At which share of In replaced by Al does the band gap of GaIn2Sb3 (Cc) reach 0.6 eV, within 0.1 eV? Calculations with HSE03 in VASP 6.6.1 answer this. Geometries were taken from a prior relaxation with r2SCAN. The available settings are limited to 0, 25, 50, 75 and 100 %.

At 100 %, the first result is 1.2 eV. The starting setting lay at the limit of the range, and its value exceeded the target. All remaining candidates lay on one side of it. 75 % was tried next and gave 1.0 eV. A linear estimate points to roughly 25 %, so the next run is at the nearest setting, 25 %. It gives 0.6 eV. This is within the tolerance. The search ends after three runs.